Suppose we need an electron affinity of 3.44 eV, within 0.10 eV, and have 16 films with (001) faces to choose from. Using HSE06@PBE in GPAW, we calculate the electron affinity of one candidate after another. The structures used here come from an earlier relaxation with PBE, a different method.

We start from the band gap values of the candidates, which come from earlier calculations:

| candidate | crystal structure | film | band gap (eV) |
|---|---|---|---|
| SnO2(001) | Pbcn | 5.3 Å | 2.16 |
| Hf5Se2O8(001) | – | 13 Å, Se at the surface | 3.36 |
| KNa2I3(001) | – | 11 Å, Na at the surface | 4.24 |
| MgC2(001) | I4/mmm | 14.1 Å | 3.46 |
| CsClO4(001) | F-43m | 16.2 Å | 7.08 |
| TaNO(001) | P2_1/c | 7.7 Å | 3.17 |
| MgO(001) | rock salt | 4.3 Å | 4.83 |
| BaI2(001) | Pnma | 16.3 Å | 4.57 |
| MgH2(001) | rutile | 6.0 Å | 4.63 |
| LuTaO4(001) | P2/c | 5.2 Å | 5.04 |
| HfO2(001) | Pbca | 15.3 Å | 5.43 |
| KI(001) | rock salt | 7.2 Å | 4.87 |
| PbS(001) | rock salt | 9.0 Å | 1.46 |
| Na3AsS4(001) | P-42_1c | 10.8 Å | 2.92 |
| CaMgH4(001) | P2_1/m | 12.0 Å | 3.86 |
| Si2Ge(001) | C2/c | 16.2 Å, H-capped | 1.17 |

For films with (001) faces, earlier results suggest that the electron affinity is mostly smaller when the band gap is larger. We let this guide the search.

We start with BaI2(001). Its electron affinity comes out as 2.00 eV.

That is too low, so the next crystal should have a smaller band gap: Na3AsS4(001), with 2.92 eV. It gives 3.80 eV.

From the last two results, a linear estimate gives a band gap of about 3.25 eV. We take TaNO(001), the nearest remaining crystal at 3.17 eV, and get 4.40 eV.

The rule of thumb fails for TaNO(001): its result moved away from the target. The band gap is not the whole story, so we go on. To come down, we choose KNa2I3(001), whose band gap is larger, at 4.24 eV. Its result is 2.54 eV.

Fitting a straight line to the last two points suggests a band gap of about 3.72 eV. The candidate closest to that is CaMgH4(001) (3.86 eV): 1.62 eV.

CaMgH4(001) does not follow the rule of thumb, since its result is further from the target. So band gap is only a rough guide, and the search continues. Since the value is too low, the next candidate has a smaller band gap: Hf5Se2O8(001) with 3.36 eV, giving 3.44 eV.

That is close enough to the target of 3.44 eV, so this crystal is the answer.